Thickness of a film with (10-10) faces as a means of setting the mean nearest-neighbour distance of CrMo3N4 (P-3m1)

This study identifies, by calculation, the thickness of a film with (10-10) faces required for the mean nearest-neighbour distance of CrMo3N4 (P-3m1) to equal 2.0174 Å within 0.0040 Å. All runs use SevenNet-l3i5 as implemented in SevenNet. The search is restricted to the discrete settings 4.9, 7.3, 9.7 and 12.2 Å.

An initial run at 7.3 Å yields 2.0859 Å. As the result lies above the target and the direction of change is not yet known, a second calculation is carried out at 4.9 Å. It gives 2.0177 Å. As this matches 2.0174 Å within the tolerance, the procedure is complete after two runs.